**Which shear strain between [010] and [100] gives CoCuAgSn (Pmmm) the right maximum zone-centre phonon frequency without LO shift**

At which shear strain between [010] and [100] does CoCuAgSn (Pmmm) reach a maximum zone-centre phonon frequency without LO shift of 226 cm⁻¹, within 1 cm⁻¹? We answer that by running PET-OMAD-S calculations in UPET. Keep in mind that the choices are 0, +1.5, +3 and +4.5 %. We can't do a run at any other setting.

Starting at 0 %, we get 219 cm⁻¹. Too low on the first try, and that was at the end of the range, so there is nothing further in that direction. We go to +3 %, which comes out at 226 cm⁻¹. That's within the tolerance of the target, so we can stop here.